For 11 crystals that contain lanthanum, the band gap is computed one by one with vdW-DF-cx using SIESTA, until a value of 3.14 eV within 0.10 eV is found. The table below lists the candidates together with their formation energy, as obtained in earlier calculations.

| candidate | structure | formation energy (eV/atom) |
|---|---|---|
| NaLaPb2O6 | Amm2 | -1.7348 |
| LaSbO3 | R3m | -2.3713 |
| La2ScNb | Pmm2 | 0.3996 |
| NaLaMgMoO6 | F-43m | -2.7942 |
| La2AlInO6 | R-3 | -3.1861 |
| NaLaZr2O6 | Amm2 | -3.4771 |
| LaYAl2S6 | R32 | -1.8394 |
| La2AlCu | P4/mmm | -0.1847 |
| NaLaHf2O6 | Amm2 | -3.5464 |
| LaMg3 | Fm-3m | -0.1165 |
| Li3La | Fm-3m | 0.2336 |

Among crystals that contain lanthanum, those with a higher formation energy have mostly been found to have a smaller band gap. The choice is guided accordingly. The first candidate is NaLaPb2O6, and its band gap comes out as 0.00 eV. Since the result is too low, a lower formation energy is required. The candidate NaLaHf2O6 (-3.5464 eV/atom) gives 3.54 eV. A straight line through the last two results puts the target at a formation energy of about -3.3417 eV/atom. Of the candidates left, NaLaZr2O6 comes nearest, at -3.4771 eV/atom. It gives 3.16 eV. The crystal looked for is thus identified, its result matching the target of 3.14 eV.